## The surface energy of films that contain titanium: finding a match to a target

One at a time, 10 films that contain titanium are calculated with PBE in CP2K until one has a surface energy of 0.678 J/m², within 0.060 J/m².

Known values of mean nearest-neighbour distance from earlier calculations:

| candidate | crystal structure | film | mean nearest-neighbour distance (Å) |
|---|---|---|---|
| TiNbC(11-20) | P3m1 | 6.2 Å | 2.08 |
| HfTiSi2(010) | P2_1/m | 7.3 Å | 2.50 |
| TiO2(110) | I4_1/amd | 5.4 Å | 1.82 |
| TiIrSi2(010) | P2_1/m | 6.0 Å | 2.43 |
| TiWO4(010) | Cmmm | 13.7 Å | 1.95 |
| HfTiO4(010) | P2_1/m | 5.5 Å | 1.87 |
| Ti2CN(110) | P4/mmm | 10.6 Å | 2.08 |
| TiC(001) | rock salt | 6.4 Å | 2.13 |
| TiRu2W(110) | P4/mmm | 8.4 Å | 2.61 |
| TiNbSi4(110) | F222 | 6.2 Å | 2.46 |

For films that contain titanium, earlier results link a larger mean nearest-neighbour distance to a higher surface energy in most cases, which guides the choice of candidate. The search starts with TiRu2W(110): 2.396 J/m². This is more than the target, which points toward a smaller mean nearest-neighbour distance. TiWO4(010), with 1.95 Å, gives 0.703 J/m². Being close enough to 0.678 J/m², this crystal ends the search.